## A screen of crystals of space group P-31m by Debye temperature

Among 11 crystals of space group P-31m, the search looks for one with a Debye temperature of 351.7 K (within 20.0 K). Each candidate is calculated separately with PBEsol in VASP.

Listed below is the volume per atom for each candidate, known from calculations carried out earlier.

```
candidate  volume per atom (Å³)
CdSn2Cl6                   27.5
SrNi2O6                    12.1
NiSb2O6                    11.3
GaSiO3                     11.5
HgAs2O6                    11.6
NiP2O6                      8.4
BaSb2O6                    15.7
Ta2PbO6                    14.4
BaW2O6                     15.3
NiAs2O6                     9.7
SrBi2O6                    16.0
```

Within crystals of space group P-31m, previous results show an opposite trend between the two properties: as the volume per atom increases, the Debye temperature mostly decreases. The next candidate is chosen with this in mind.

1. For the first candidate, GaSiO3, the calculation gives 618.5 K.
2. To bring the result down, the search picks a crystal with a larger volume per atom: SrBi2O6 (16.0 Å³). It gives 300.3 K.
3. A linear estimate from the last two results places the target near a volume per atom of 15.3 Å³. The closest remaining candidate is BaW2O6, at 15.3 Å³. It gives 235.6 K.
4. The result for BaW2O6 moved away from the target, against the rule of thumb. So the volume per atom is not all that counts, and the search continues. To bring the result up, the search picks a crystal with a smaller volume per atom: HgAs2O6 (11.6 Å³). It gives 360.7 K.

The search stops here, since this crystal is the one that was looked for.